## Biaxial strain in the (111) plane needed for a given strain normal to the plane in InP (zinc blende)

This search varies the biaxial strain in the (111) plane for InP (zinc blende). The target is a strain normal to the plane of 0.91 %, give or take 0.09 %. The calculations use PET-OMAD-S in UPET 0.3.1. The runs are limited to -1.5, -0.75, +0.75 and +1.5 %.

The first run, at +1.5 %, gives -0.89 %. The current value is too low. The next setting follows from physics, because a crystal that is stretched in a plane usually gets thinner across it. We choose -0.75 %. It yields 0.43 %.

A straight line through the last two runs reaches the target at about -1.57 %. The nearest available setting is -1.5 %. It gives 0.90 %. This is close enough to the target of 0.91 %. The search is complete.